Selection of crystals of two elements by longitudinal speed of sound

The search seeks, among 12 crystals of two elements, one with a longitudinal speed of sound of 4.96 km/s to within 0.08 km/s, calculating each candidate in turn with PBE+D3(BJ) in VASP.

From earlier calculations, the candidates have the following volumes per atom.

| candidate | volume per atom (Å³) |
|---|---|
| CsH (CsCl type) | 27.2 |
| LuH2 (fluorite) | 10.2 |
| CdSe (NiAs type) | 23.0 |
| HfS2 (Pa-3) | 20.2 |
| CdS (rock salt) | 20.0 |
| GaN (zinc blende) | 11.5 |
| La3Pb (Cu3Au type) | 31.3 |
| InSe (rock salt) | 24.9 |
| Sc2Te3 (R-3m) | 28.4 |
| PtSe2 (CdI2 type) | 19.8 |
| SnS2 (Fd-3m) | 23.1 |
| PdTe2 (CdI2 type) | 23.8 |

The choice is guided by earlier results for crystals of two elements, in which the longitudinal speed of sound is mostly lower where the volume per atom is larger.

1. Starting with La3Pb, the result is 3.06 km/s.
2. Since the value is too low, HfS2 follows, with its smaller volume per atom of 20.2 Å³. The result is 5.01 km/s.

This crystal is therefore the one sought, and the search ends.